# Finding the thickness of a film with (10-10) faces that gives InP (wurtzite) a chosen mean nearest-neighbour distance

At which thickness of a film with (10-10) faces does the mean nearest-neighbour distance of InP (wurtzite) reach 2.5162 Å, within 0.0020 Å? We answer this with PET-OMAD-S calculations in UPET. Our calculations admit no settings other than 3.6, 7.1, 10.7 and 14.2 Å.

The first run, at 7.1 Å, gives 2.4931 Å. The value falls short of the target, and one point alone gives no direction. We therefore run at 14.2 Å and find 2.5166 Å. This meets the target 2.5162 Å within the tolerance and ends the search after two runs.